The strain along [1-100] under uniaxial stress at which the density of SiC (R3m) reaches 3.296 g/cm³, within 0.007 g/cm³, was determined from SOGGA calculations performed with VASP. Only the settings -3, -1.5, 0, +1.5 and +3 % could be sampled in the calculations.

A first run at 0 % gave 3.233 g/cm³.

The value obtained so far was too low. Since stretching a crystal usually lowers its density, the search moved to -3 %, which gave 3.299 g/cm³.

Agreement within the tolerance was thereby reached after two runs, and the search was ended.